The goal is the pressure that brings the maximum zone-centre phonon frequency without LO shift of MgF2 (Pa-3) to 580.66 cm⁻¹, within 6.00 cm⁻¹. We calculate with PBEsol in VASP. For this question, the data set offers runs at 0, 5, 10 and 20 GPa and nowhere else.

We start at 0 GPa and obtain 459.13 cm⁻¹.

A value that is too low at the outermost setting leaves only one direction open. The search therefore tries 10 GPa next and obtains 519.66 cm⁻¹.

Drawing a straight line through the last two results, we expect the target at about 20.1 GPa. The run at 20 GPa, the nearest option, yields 580.40 cm⁻¹.

With this result inside the tolerance, the search is complete.